Calculations in Quantum ESPRESSO 7.5 with PBE are used here. They should find the strain along [110] under uniaxial stress at which CaCu2O2 (I4_1/amd) reaches a volume per atom of 13.57 Å³, within 0.01 Å³. Each run must use one of the listed settings. These are -1.6, -0.8, 0, +0.8 and +1.6 %.

Run one is at 0 %. It yields 13.54 Å³. We know that stretching a crystal usually gives it more volume. The current value is too low. This points to +0.8 % as the next setting. The result is 13.59 Å³. No setting meets the tolerance. The target of 13.57 Å³ lies between the results for 0 % and +0.8 %, which are neighbours. Neither is close enough. The closest is +0.8 %, with 13.59 Å³. A straight line between the two results reaches the target at about +0.48 %.